Suppose we need the Fermi velocity of YZrS2 (R-3m) to be 7.48 ×10⁵ m/s, to within 0.04 ×10⁵ m/s. At which pressure does that happen? Calculations with PBE in VASP can tell us. Before you choose, check which settings are available. The calculations exist only for 0, 3, 6, 9 and 12 GPa.

As a first run, we take 9 GPa. This gives 7.75 ×10⁵ m/s. That is too high. With only one run, we do not yet know which way to go, so a second run is made at 12 GPa. It gives 7.92 ×10⁵ m/s. Using a straight line through the two latest results, the estimate is about 4.2 GPa. The closest setting we can use is 3 GPa, and it yields 7.38 ×10⁵ m/s. From the last two runs, a linear estimate puts the target at roughly 4.7 GPa. We take 6 GPa, the nearest available setting, and obtain 7.57 ×10⁵ m/s. Here no available setting hits the target. Between 3 GPa and 6 GPa, two neighbours, the results fall on either side of 7.48 ×10⁵ m/s, and both miss the tolerance. The nearest result comes from 6 GPa: 7.57 ×10⁵ m/s. A straight-line estimate puts the target at about 4.6 GPa.